Search among 11 crystals that contain aluminium for a shear modulus of 129.42 GPa, tolerance 4.00 GPa. Each candidate run separately with LDA in VASP.

Below is the mean nearest-neighbour distance for every candidate, taken from earlier calculations.

\begin{tabular}{lr}
\hline
candidate & mean nearest-neighbour distance (Å) \\
\hline
AlGa2InO6 (R3) & 1.917 \\
AlGa4As3P2 (R3m) & 2.383 \\
Al3Co (Cu3Au type) & 2.639 \\
Al2Cd (CdI2 type) & 2.846 \\
AlGaAu2O4 (R-3m) & 1.976 \\
YScAlN3 (P3m1) & 2.194 \\
YScAl2N4 (P2/m) & 2.126 \\
Sc3AlSi (Pm-3m) & 2.642 \\
AlAs (wurtzite) & 2.442 \\
NbAlPb2O6 (P4/mmm) & 2.065 \\
ScAl2GaO6 (R3) & 1.887 \\
\hline
\end{tabular}

Earlier results on crystals that contain aluminium: as the mean nearest-neighbour distance rises, the shear modulus mostly falls. A larger mean nearest-neighbour distance usually means a lower shear modulus. This guides which candidate to try.

1. Run 1 is Al3Co. Its shear modulus comes out at 69.69 GPa.
2. Too low a result points to a smaller mean nearest-neighbour distance, and YScAlN3, at 2.194 Å, is calculated next, yielding 130.71 GPa.

This is the crystal we were looking for. The search ends.